**GaInBiAs (R3m): thickness of a film with (11-20) faces needed for a given ionisation energy**

Looking for the thickness of a film with (11-20) faces that gives GaInBiAs (R3m) an ionisation energy of 4.362 eV (within 0.007 eV). Using PBE in SIESTA. Crystal structures: relaxed with r2SCAN first. The values here were calculated on those. The available settings are 6.6, 8.8, 11 and 13.2 Å. Nothing in between can be run.

At 8.8 Å the value is 4.309 eV. Too low. Probe at 6.6 Å to find the direction. It gives 4.364 eV. The result is within the tolerance. The search is finished after two runs.